Screening crystals of space group P3m1 that contain carbon for a target mean nearest-neighbour distance

The search covers 13 crystals of space group P3m1 that contain carbon and looks for a mean nearest-neighbour distance of 2.180 Å within 0.010 Å. Each candidate is calculated in turn with PBE in VASP 6.6.1. The mean atomic mass of each candidate is already known:

```
candidate   mean atomic mass (u)
TiNb3C2N2                     47
Ta3Cr3C4                      75
SrGeCO                        47
TaCr4CN4                      46
Si4GeC5                       25
Hf3Nb3CN5                     75
ZrTa4WC6                      89
HfNb3Mo2C3                    76
VGaC2                         36
V4CN3                         32
NbRuCN                        55
HfC                           95
TiVC                          37
```

Among crystals of space group P3m1 that contain carbon, earlier results show that a higher mean atomic mass mostly goes with a larger mean nearest-neighbour distance. This guides the choice of candidates.

1. Si4GeC5 comes first and gives 1.904 Å.
2. To raise the result, HfNb3Mo2C3 is tried, with a higher mean atomic mass of 76 u. It gives 2.174 Å.

HfNb3Mo2C3 meets the target with 2.174 Å.